Find one of 12 crystals that contain phosphorus whose band gap is 1.306 eV, within 0.050 eV. You compute the candidates one after another using PBEsol+D3(BJ) in PySCF 2.15.1. A separate r2SCAN relaxation fixed the crystal structures before this step. Here is the known mean atomic mass of each candidate.

```
candidate       structure  mean atomic mass (u)
LiZnP        half-Heusler                    34
In4Sb3P             P-43m                   107
Cd2Sn2AsP3             C2                    79
Al4SbAsP2             R3m                    46
In2SbP              P-4m2                    96
K3P                 Fm-3m                    37
Al4As3P              Amm2                    45
AlGaInP3             P3m1                    51
AlTlPN             Pmc2_1                    69
InP           zinc blende                    73
Cd2Ge2AsP3             C2                    67
Cd2GeSnAsP3            P1                    73
```

Among crystals that contain phosphorus, those with a higher mean atomic mass mostly have a smaller band gap in earlier results, and this guides our choice.

The search begins with In4Sb3P. The calculation yields a band gap of 0.000 eV. Too low, so you choose Al4As3P, whose mean atomic mass is lower at 45 u. The calculation gives 1.293 eV. That matches the target of 1.306 eV, and the search ends after two runs.